### Finding the strain along [110] under uniaxial stress that gives NbAl3 (I4/mmm) a desired Drude plasma energy

For NbAl3 (I4/mmm), the strain along [110] under uniaxial stress is sought at which its Drude plasma energy comes to 1.705 eV, within 0.002 eV, by means of PBEsol calculations performed with the unnamed plane-wave code. Calculations are available only at -2, -1, 0, +1 and +2 %, so the answer can be given only in terms of these settings.

A first calculation at -2 % gives a value of 1.710 eV.

The opening run used a setting at the limit of the range, and its value turned out to be too high. This left only one side of the range open, so the search moved on to 0 %, where the value was 1.685 eV.

The target therefore lies between the results at -2 % and 0 %, so the next run is made at -1 %, between the two, and gives 1.704 eV.

With this value inside the tolerance, the search is complete, having taken three runs in total.